Using r2SCAN in VASP 6.6.1, we searched for the pressure at which GeSb2Te2Se2 (I-4m2) has a volume per atom of 28.5 Å³, within 0.1 Å³. Only 0, 1, 2 and 4 GPa are available as settings for the runs.

At 1 GPa, the result is 27.9 Å³.

It is known that pressure lowers the volume per atom. The result so far was too low, so the next setting was 0 GPa. This gave 28.5 Å³. This lies within the tolerance, which ends the search after two runs.